Which crystal has a mean nearest-neighbour distance of 2.680 Å, within 0.030 Å? There are 14 crystals that contain silver to choose from. We calculate the mean nearest-neighbour distance for one at a time, with optPBE-vdW in VASP.

We start from the mean atomic mass, which is known for all candidates:

| candidate | structure | mean atomic mass (u) |
|---|---|---|
| Ag2C2SN2O | Pm | 39.5 |
| Ga3AgAs2Te2 | P-4m2 | 90.3 |
| Zn4AlGaAg2Se8 | Amm2 | 75.4 |
| ZnCuAgSiSe4 | I-4 | 72.6 |
| Cu3Ag3Pt | Cmcm | 101.3 |
| ZnAg2GeTe4 | I-4 | 108.0 |
| Zn2AlAgTe4 | I-42m | 97.0 |
| MgCuAgSiSe4 | I-4 | 67.5 |
| Y3AgAs2Te2 | P-4m2 | 97.5 |
| ZnAgAuGeTe4 | P2 | 119.2 |
| Zn2AlAgSe4 | I-42m | 72.7 |
| InAgO2 | R-3m | 63.7 |
| AgBi3As2Te2 | P-4m2 | 142.5 |
| ZnAgAuGeTe4 | I-4 | 119.2 |

To choose, we look at earlier results for crystals that contain silver. There, a larger mean nearest-neighbour distance mostly goes with a higher mean atomic mass.

We start with ZnCuAgSiSe4. The result is 2.421 Å. The value falls short of the target. Next is Ga3AgAs2Te2, with a higher mean atomic mass, namely 90.3 u. The calculation gives 2.600 Å. Draw a straight line through the last two points. It meets the target near a mean atomic mass of 98.2 u. The closest remaining candidate is Y3AgAs2Te2 (97.5 u). The result is 2.830 Å. By a linear estimate, the target needs a mean atomic mass of about 92.8 u. The nearest crystal left is Zn2AlAgTe4, with 97.0 u. Its value is 2.690 Å. This is the crystal sought. We found it after four runs.